There are 10 crystals with the half-Heusler structure to choose from. We want one with a transverse speed of sound of 1.367 km/s, give or take 0.050 km/s. Each candidate is calculated in turn with vdW-DF-cx in SIESTA. The volume per atom of every candidate is already known from earlier calculations. Here they are.

| candidate | volume per atom (Å³) |
|---|---|
| HfPtSi | 18.6 |
| LiMgAl | 21.6 |
| SrMgGe | 28.7 |
| HfNiSi | 15.9 |
| ScPdAs | 18.9 |
| CaMgGe | 25.7 |
| LiMgSb | 22.0 |
| LiCdBi | 26.4 |
| HfNiGe | 16.4 |
| ScPdP | 17.6 |

The choice follows a trend seen in earlier results for crystals with the half-Heusler structure. In these crystals, the transverse speed of sound mostly falls as the volume per atom rises. A larger volume per atom usually means a lower transverse speed of sound.

We start with HfPtSi. The result is 2.425 km/s.

Too high. LiCdBi has a larger volume per atom, namely 26.4 Å³, so it comes next. It gives 1.355 km/s.

That matches the target of 1.367 km/s. The search ends here, after two runs.